The candidates are 9 crystals of space group P4mm that contain oxygen. The goal is a formation energy of −2.44 eV/atom, within 0.01 eV/atom. Each candidate is calculated separately with HSE06 in VASP 6.6.1.

The table below gives the known volume per atom of each candidate. The values are taken from earlier calculations.

| candidate | volume per atom (Å³) |
|---|---|
| BaTaNO2 | 14.18 |
| KNbO3 | 12.92 |
| CaTaNO2 | 13.35 |
| CaNbNO2 | 13.65 |
| SrNbNO2 | 14.00 |
| CsNbO3 | 18.07 |
| BaNbNO2 | 14.57 |
| BaTiO3 | 12.87 |
| NaNbO3 | 12.34 |

Earlier results for crystals of space group P4mm that contain oxygen show that those with a larger volume per atom mostly have a higher formation energy. This guides the choice of candidates.

1. The first candidate is SrNbNO2. Its formation energy comes out as −2.42 eV/atom.
2. The value is too high. CaNbNO2 is calculated next, because its volume per atom of 13.65 Å³ is smaller. The result is −2.38 eV/atom.
3. The result for CaNbNO2 does not follow the rule of thumb. It lies further from the target. Other factors besides the volume per atom matter. Since the value is too high, the next crystal needs a smaller volume per atom. CaTaNO2 has a volume per atom of 13.35 Å³. Its calculated value is −2.44 eV/atom.

This crystal meets the tolerance. The search among candidates is complete.